For SrSi (Cmcm), the thickness of a film with (001) faces was sought at which the surface energy equals 0.591 J/m², within 0.006 J/m². The answer was obtained from PBE calculations in CP2K. The answer has to be looked for among 4.1, 8.1, 12.2 and 16.2 Å, since runs are possible at these settings only.

The search was started at 4.1 Å, where 0.701 J/m² was obtained. Since the first run already used an extreme setting and its value came out too high, the search could only continue in one direction. The next run was made at 12.2 Å, which gave 0.592 J/m². That meets the target: at 12.2 Å, a value of 0.592 J/m² was obtained, after two runs in total.